# Finding the biaxial strain in the (001) plane that gives PdRuGe (P4/nmm) a chosen volume per atom

We want the volume per atom of PdRuGe (P4/nmm) to equal 15.97 Å³, within 0.02 Å³. The setting we vary is the biaxial strain in the (001) plane. Each run is a PBE calculation in GPAW 26.7.0. Keep in mind that only a few settings are available. They are -1.5, 0, +1.5 and +3 %.

At 0 %, the first calculation yields 15.65 Å³. The current value is too low. Here the physics helps, since stretching a crystal usually gives it more volume. The next setting is therefore +3 %. It gives 15.97 Å³. That is what we wanted. The target of 15.97 Å³ is reached within the tolerance, and the search ends after two runs.